### A survey of crystals of three elements for a chosen effective hole mass

The task is to find, among 9 crystals of three elements, a crystal with an effective hole mass of 0.204 mₑ, give or take 0.040 mₑ. Calculations with PBE+D3(BJ), carried out in Quantum ESPRESSO, are made for one candidate after another. Before these calculations, the crystal structures had been relaxed with a different method, namely PBEsol.

The minimum direct gap of every candidate is already known from earlier calculations, as the following table shows.

```
candidate  structure  minimum direct gap (eV)
SiSnS4           I-4                     2.24
Si3GeO8         P2/m                     3.92
Al3As2P         P3m1                     2.15
Na3BrCl2       P-6m2                     3.99
ZnCdTe2         P3m1                     0.88
GaInO3           R3c                     1.85
Cd3Te2Se        Imm2                     0.60
Al2GaP3         P3m1                     2.10
Al5GaN6         P31m                     3.77
```

In earlier results for crystals of three elements, a larger minimum direct gap has mostly been accompanied by a larger effective hole mass. We use this trend to decide which of the candidates to examine.

1. The first candidate is Al2GaP3, and its effective hole mass comes out as 0.291 mₑ.
2. Since the value lies above the target, we turn to a crystal with a smaller minimum direct gap, namely GaInO3 with 1.85 eV, and obtain 1.542 mₑ.
3. The calculation for GaInO3 goes against the rule of thumb, since the result moved away from the target. Other factors besides the minimum direct gap matter, but we continue the search. Because the last value is too high, the next candidate should have a smaller minimum direct gap. Cd3Te2Se, at 0.60 eV, is chosen and yields 0.148 mₑ.
4. From the last two points, a straight line reaches the target at a minimum direct gap of about 0.65 eV. We therefore calculate ZnCdTe2, whose minimum direct gap of 0.88 eV is closest, and obtain 0.218 mₑ.

This is within the tolerance around the target of 0.204 mₑ, so the crystal sought has been found.